Using HSE06 in the unnamed code, we look for a crystal with a volume per atom of 21.87 Å³, within 0.40 Å³, among 8 crystals of space group R3. The candidates are calculated one by one.

For every candidate, the mean atomic mass is known in advance. Here are the values:

```
candidate   mean atomic mass (u)
Li2TaNbSe6                    76
Y3InO6                        48
LiTaNbAgO6                    48
Mg2GeSnO6                     34
LiNb2AgO6                     40
Mg2GeSnS6                     43
ZnCdSn2O6                     51
Mg2GeSnSe6                    71
```

We pick candidates with one trend in mind. In earlier results for crystals of space group R3, a higher mean atomic mass mostly came with a larger volume per atom. First we calculate LiTaNbAgO6 and obtain 11.58 Å³. That is too low, so the next candidate should have a higher mean atomic mass: Li2TaNbSe6, with 76 u. It gives 22.11 Å³. That meets the target of 21.87 Å³ within the tolerance, so this is the crystal we wanted.